We want to find the pressure at which the density of SiC (zinc blende) reaches 3.170 g/cm³, within 0.004 g/cm³. To answer this, we run calculations with PBE in VASP 6.6.1. Only the settings 0, 2, 4 and 6 GPa are open to us for calculations.

At 4 GPa, our first run yields 3.229 g/cm³. So far the result is too high. We know that pressure raises the density. This points to 2 GPa, which yields 3.200 g/cm³.

Drawing a straight line through the last two results, we place the target at about -0.1 GPa. At 0 GPa, the nearest setting we can use, the result is 3.171 g/cm³. The search stops here, with three runs in total, because this value matches 3.170 g/cm³ closely enough.